Calculations with PBE in Quantum ESPRESSO were used to determine the pressure at which GeSnTeS (P4/mmm) attains a mean nearest-neighbour distance of 2.878 Å, within 0.006 Å. Only the settings 0, 2, 4 and 8 GPa are accessible in the present set of runs.

Our initial setting of 8 GPa gives 2.826 Å.
At this stage the result was too low. It is known that pressure usually brings the atoms closer together, so 4 GPa was chosen next, giving 2.877 Å.
The result agrees with the target of 2.878 Å within the tolerance, so the search stopped here.